Which of the crystals of the CsCl type that contain sulfur has the wanted lattice parameter a?

In this exercise we search among 12 crystals of the CsCl type that contain sulfur for one whose lattice parameter a is 3.25 Å within 0.03 Å. Each candidate is calculated in turn with PBE in VASP.

Before any calculation, the mean atomic mass of all candidates is known. It is listed below.

<table>
<tr><th>candidate</th><th>mean atomic mass (u)</th></tr>
<tr><td>CdS</td><td>72</td></tr>
<tr><td>PbS</td><td>120</td></tr>
<tr><td>BeS</td><td>21</td></tr>
<tr><td>MgS</td><td>28</td></tr>
<tr><td>HgS</td><td>116</td></tr>
<tr><td>BiS</td><td>121</td></tr>
<tr><td>MoS</td><td>64</td></tr>
<tr><td>ZrS</td><td>62</td></tr>
<tr><td>LaS</td><td>85</td></tr>
<tr><td>SbS</td><td>77</td></tr>
<tr><td>BaS</td><td>85</td></tr>
<tr><td>ZnS</td><td>49</td></tr>
</table>

The search is guided by a trend seen in earlier results for crystals of the CsCl type that contain sulfur. In these, the ones with a higher mean atomic mass mostly have a larger lattice parameter a as well.

The search opens with HgS, whose lattice parameter a is 3.47 Å. The value lies above the target, so the next candidate should have a lower mean atomic mass. We take LaS, with 85 u, and obtain 3.58 Å. With LaS the value moved the wrong way, which shows that the mean atomic mass is not the only thing that matters. We carry on. Since the result is too high, we choose ZnS, whose mean atomic mass of 49 u is lower. The calculation gives 3.19 Å. The straight line through the two latest results meets the target at a mean atomic mass of about 55 u. Among the remaining crystals ZrS, with 62 u, is closest, and its result is 3.22 Å. This is the crystal we were looking for, and it took four runs to find it.